Aim of this series: the uniaxial strain along z giving WS2 (P6_3/mmc) a volume per atom of 16.23 Å³ within 0.02 Å³, found from runs with PBEsol in the unnamed plane-wave code. We could run the calculations at -3, -2.4, -1.8, -1.2, -0.6 and 0 %, and at no other settings.

The series began at 0 %, with a result of 16.48 Å³.
The value so far was too high. Since stretching a crystal usually gives it more volume, the next run used -1.2 %, on the side this pointed to, and gave 16.29 Å³.
Fitting a straight line to the last two runs gave about -1.58 %. The closest setting on hand, -1.8 %, was run next and gave 16.19 Å³.
No setting met the target of 16.23 Å³. The neighbouring settings -1.8 % and -1.2 % bracketed it, but neither result was within the tolerance. The closest was -1.8 %, with 16.19 Å³. A straight line between the two results reached the target at about -1.56 %.

Each run described above is listed here in the order it was done.

| strain (%) | volume per atom (Å³) |
|---|---|
| 0 | 16.48 |
| -1.2 | 16.29 |
| -1.8 | 16.19 |